We search 12 crystals of two elements for a minimum direct gap of 10.3 eV, within 0.3 eV, calculating one candidate at a time with B3LYP in Quantum ESPRESSO. The structures come from an earlier relaxation with r2SCAN.

For each candidate, the table gives the known mean atomic mass.

| candidate | mean atomic mass (u) |
|---|---|
| KF (rock salt) | 29 |
| HfO2 (Pca2_1) | 70 |
| LiF (zinc blende) | 13 |
| Mg2C (antifluorite) | 20 |
| LiF (CsCl type) | 13 |
| MgO (rock salt) | 20 |
| LiF (wurtzite) | 13 |
| Mg2Si (antifluorite) | 26 |
| TiO2 (Pbca) | 27 |
| SrO (rock salt) | 52 |
| LiF (rock salt) | 13 |
| V2O5 (Pmmn) | 26 |

Earlier results on crystals of two elements point to a trend: where the mean atomic mass is higher, the minimum direct gap is mostly smaller. This trend guides the choice. For Mg2Si, our first candidate, the minimum direct gap is 3.0 eV. The result falls short, so we pick LiF (zinc blende), whose mean atomic mass is lower at 13 u. We obtain 10.4 eV. That value matches the target, 10.3 eV, and the search ends after two runs.